The minimum direct gap of SnS2 (CdI2 type) depends on the number of layers. We look for the number of layers that gives 2.109 eV, within 0.006 eV. For this we run r2SCAN+D3(BJ)-ATM calculations in the unnamed code. Settings in between cannot be run. The allowed settings are 1, 2, 3 and 5 layers.

The first run is at 2 layers. It gives 2.149 eV. Too high so far. A single run cannot show the direction. We therefore try 5 layers, which gives 2.107 eV. The tolerance is met. The search took two runs in total.